### On the share of Cu replaced by Ag required for a chosen density in Cu2O (Pn-3m)

We determine the share of Cu replaced by Ag at which the density of Cu2O (Pn-3m) reaches 6.22 g/cm³ to within 0.05 g/cm³, using r2SCAN calculations in the unnamed plane-wave code. Runs are available exclusively at 0, 25, 50, 75 and 100 %, and no intermediate settings were examined.

At 50 %, the first run returns 6.88 g/cm³. As the result lies above the target and the direction of change is not yet known, a second calculation is carried out at 100 %. It gives 7.15 g/cm³.

The last step moved in the wrong direction, so the next run is at 0 %, on the other side. It gives 6.21 g/cm³. As this matches 6.22 g/cm³ within the tolerance, the procedure is complete after three runs. The interpolated setting for exactly 6.22 g/cm³ is approximately 0.7 %.